The lattice parameter a of Zn2Al3InO8 (R-3m) as a function of pressure, with a search for a target value

For Zn2Al3InO8 (R-3m), I want the pressure that puts the lattice parameter a at 5.712 Å, within 0.006 Å. The runs use r2SCAN in GPAW. I could only run the calculations at 0, 4, 8 and 12 GPa.

I start at 0 GPa, which gives 5.795 Å. The last result was too high. Since pressure usually shortens the lattice parameters, the target lies toward 4 GPa, and that run gave 5.753 Å. The last two runs, joined by a straight line, point to about 7.9 GPa. I take 8 GPa as the nearest setting and obtain 5.713 Å. That is close enough to the target of 5.712 Å, and the search ends here.